**Tuning the mean nearest-neighbour distance of WMoTe2Se2 (P-6m2) through the biaxial strain in the (0001) plane**

This section asks which biaxial strain in the (0001) plane gives WMoTe2Se2 (P-6m2) a mean nearest-neighbour distance of 2.618 Å, within 0.001 Å. Each run is a PBE+D3(BJ) calculation in VASP 6.6.1. The choice is restricted to the settings -2.25, -1.5, -0.75 and 0 %, since runs are possible at these values only.

A first calculation at -0.75 % yields 2.626 Å.

So far the value is too high. Since stretching a crystal usually moves its atoms apart, the next run moves to the side that this points to, with -2.25 %, and gives 2.618 Å. With the result inside the tolerance around the target of 2.618 Å, the search is complete.